Target: a maximum zone-centre vibration frequency of 730 cm⁻¹ for La2Zr2O7 (Fd-3m), within 1 cm⁻¹, reached by adjusting the share of La replaced by Lu. Each run is a SevenNet-l3i5 calculation in SevenNet. Runs can be performed at the following settings only: 25, 50, 75 and 100 %.

A first run at 100 % gives 756 cm⁻¹. The result from the first run, made at one end of the settings, is too high. The search is thus confined to one side, and 50 % follows. The value obtained is 747 cm⁻¹. The last change moved toward the target without reaching it. At 25 %, further along, 730 cm⁻¹ is obtained. With 730 cm⁻¹ at 25 %, the target of 730 cm⁻¹ is reached. Total: three runs.